**AlGaInP3 (P3m1): volume per atom against biaxial strain in the (0001) plane**

Which biaxial strain in the (0001) plane gives AlGaInP3 (P3m1) a volume per atom of 22.78 Å³, within 0.05 Å³? This is found by calculation, with r2SCAN in the unnamed code. Calculations are limited to 0, +1, +2 and +3 %.

The first run, at 0 %, gives 22.13 Å³. So far the result is too low. It is known that stretching a crystal usually gives it more volume. The search therefore moves to +2 %, which gives 22.80 Å³. That is within the tolerance, so the search ends here. Interpolated between runs, the value would be exactly 22.78 Å³ at about +1.94 %.